Which crystal has a density of 8.582 g/cm³, within 0.300 g/cm³? There are 11 crystals of space group P4/mmm to choose from. We calculate the density for one at a time, with OFR2 in VASP 6.6.1. The mean atomic mass is known in advance for each crystal. Here are the values.

```
candidate,mean atomic mass (u)
FeNi,57.27
TiAl5Ir,53.57
LuAl2BiO6,53.39
RbMg4As2P,45.44
Zn3BN3,35.57
TiAl5Cu,35.19
Fe2Co5Ni2Si,55.18
KMg4As2P,39.64
CsMg4As2P,51.37
InAg2Au,131.88
NaMg4As2P,37.63
```

What do earlier results tell us? For crystals of space group P4/mmm, the density is mostly higher when the mean atomic mass is higher. We pick candidates with this in mind.

Start with KMg4As2P. Its density is 2.744 g/cm³.

We are too low. A crystal with a higher mean atomic mass should help. FeNi has 57.27 u and gives 8.784 g/cm³.

The calculation for FeNi gives 8.784 g/cm³, within the tolerance. The answer is FeNi, found after two runs.